Runs with PBE in CP2K 2026.2 are used to find a crystal with an effective hole mass of 0.470 mₑ, within 0.050 mₑ. There are 15 crystals that contain iodine to choose from, and they are calculated one at a time.

Previous calculations provide the band gap of all candidates. The table below lists them.

```
candidate,structure,band gap (eV)
Rb2SnPbI6,P4/mmm,0.846
Ba2IN,R-3m,1.147
Zn2As3I,C2/c,0.928
Y3C2I,P-3m1,0.325
CsPbICl2,Pmmm,2.638
CsPbIBr2,P4/mmm,1.462
In2ICl,P4/mmm,1.028
Tl5ICl4,P4/mmm,2.215
KIO3,R3m,2.068
RbI,CsCl type,3.161
SrI2,fluorite,3.127
Na6IBrO2,P4/mmm,1.905
TlPbI3,cubic perovskite,1.334
Na3IO,Pm-3m,1.938
CaZnAsI,R3m,1.083
```

Among crystals that contain iodine, a larger band gap mostly goes with a larger effective hole mass. The search uses this to pick candidates.

KIO3 is calculated first. It gives 0.558 mₑ. The target is lower than this. A smaller band gap is needed. Na3IO, with 1.938 eV, yields 1.312 mₑ. The value for Na3IO moved away from the target. This shows that the band gap is only part of the picture. The search proceeds. Since the result was too high, the search moved to Rb2SnPbI6, a crystal with a smaller band gap of 0.846 eV. Its value was 0.091 mₑ. A linear estimate gives about 1.185 eV for the band gap. Among the remaining crystals, Ba2IN at 1.147 eV is nearest. It gives 1.701 mₑ. The straight line through the last two results points to a band gap of about 0.917 eV. The next candidate is Zn2As3I, at 0.928 eV. Its value is 0.466 mₑ. The result matches the target of 0.470 mₑ within the tolerance. The search ends with this crystal.